### Finding a crystal with a chosen bulk modulus among crystals that contain germanium

Question: which of 12 crystals that contain germanium reaches a bulk modulus of 296.9 GPa, within 6.0 GPa? I answer it one calculation at a time, with rigid-ion Morse in LAMMPS.

The mean nearest-neighbour distance of every candidate is already known from earlier calculations. I list them here.

```
candidate              mean nearest-neighbour distance (Å)
Ti2SiGeO8 (Imm2)                                    1.8730
Zr3GeO8 (C2/m)                                      1.9827
Zn4SiGe3O12 (R3)                                    1.8642
Mg2Ge3O8 (P6_3mc)                                   1.8988
ZrGeO4 (P-42_1m)                                    1.9400
Zn2GeSnO6 (C2/m)                                    1.9151
Zr3GeO8 (R-3m)                                      2.1135
MgZnGe4O10 (Amm2)                                   1.8237
SiGe2SnO8 (Pmmm)                                    1.8727
Zr4GeO10 (R-3m)                                     2.1300
SiGe2SnO8 (P2)                                      1.7863
MgZnGeO4 (I2_12_12_1)                               1.7922
```

Among crystals that contain germanium, a larger mean nearest-neighbour distance has mostly gone with a higher bulk modulus in earlier results. This guides my choice. The first calculation, for SiGe2SnO8 (P2), gives 203.3 GPa. Below target. The next choice is Zr3GeO8 (C2/m), with a larger mean nearest-neighbour distance of 1.9827 Å, giving 262.5 GPa. The last two results, joined by a straight line, point to a mean nearest-neighbour distance of about 2.0968 Å. I pick Zr3GeO8 (R-3m), at 2.1135 Å, and get 293.1 GPa. That is the crystal sought. I needed three runs to find it.